### The density of crystals of the Cu3Au type and the search for a match

Among 13 crystals of the Cu3Au type, we seek one whose density is 13.5 g/cm³, within 0.3 g/cm³. Calculations with r2SCAN in the unnamed plane-wave code check the candidates one at a time.

The table below gives the mean atomic mass of each candidate, which is known in advance.

```
candidate	mean atomic mass (u)
Te3Se	115
CoHg3	165
Zr3O	72
Sn3O	93
InP3	52
CoSn3	104
LuPd3	124
Tl3O	157
AlCo3	51
Al3Cu	36
Sc3F	38
BiSe3	111
Nb3Sn	99
```

For crystals of the Cu3Au type, earlier results point one way. When the mean atomic mass is higher, the density is mostly higher too. That helps decide which candidate to try.

We start with LuPd3. The result is 12.4 g/cm³.

That is too low. So the next crystal should have a higher mean atomic mass. We pick Tl3O, with 157 u. It gives 11.2 g/cm³.

Tl3O breaks the rule of thumb. Its result is further from the target. Other things besides the mean atomic mass matter. The search continues. To bring the value up, we need a higher mean atomic mass. CoHg3 has 165 u and gives 13.7 g/cm³.

So the search has found its crystal. It took three runs.